Calculations with MS2 in VASP, one candidate at a time, should find which of 11 crystals that contain nitrogen has a density of 13.56 g/cm³ within 0.40 g/cm³.

The following table shows the mean atomic mass, known in advance for every candidate.

| candidate | mean atomic mass (u) |
|---|---|
| AlBN2 (R3m) | 16 |
| Zr2SN (P4/mmm) | 57 |
| Zr4C3N (Pm-3m) | 52 |
| ZrHfCN (P4/mmm) | 74 |
| ScAl3N4 (P3m1) | 23 |
| ScIn3N4 (P3m1) | 56 |
| ZrHf3N4 (Pm-3m) | 85 |
| Zr2CN (P4/mmm) | 52 |
| MgMoN2 (P6_3/mmc) | 37 |
| Hf2CN (R-3m) | 96 |
| ScIn3N4 (Pc) | 56 |

Earlier results for crystals that contain nitrogen show that those with a higher mean atomic mass mostly have a higher density, and this guides the choice of the next candidate.

A first calculation for ScIn3N4 (P3m1) yields 6.02 g/cm³.

The result lies below the target. We therefore turn to Hf2CN, whose mean atomic mass of 96 u is higher, and obtain 13.44 g/cm³.

That matches the target of 13.56 g/cm³, and the search stops after two runs.